The task is to find the pressure that brings the lattice parameter a of Ca2ZnCl2O2 (I4/mmm) to 3.8438 Å, within 0.0070 Å. Each run uses PET-OMAD-S in UPET. Runs are possible at 0, 5, 10 and 15 GPa only.

A first run at 0 GPa returns 3.9403 Å.

So far the result is too high, and pressure usually shortens the lattice parameters. The next run therefore uses 5 GPa and yields 3.8891 Å.

A straight line through the last two runs reaches the target at about 9.4 GPa. The nearest available setting is 10 GPa, and it gives 3.8431 Å.

With this result inside the tolerance, the search concludes after three runs.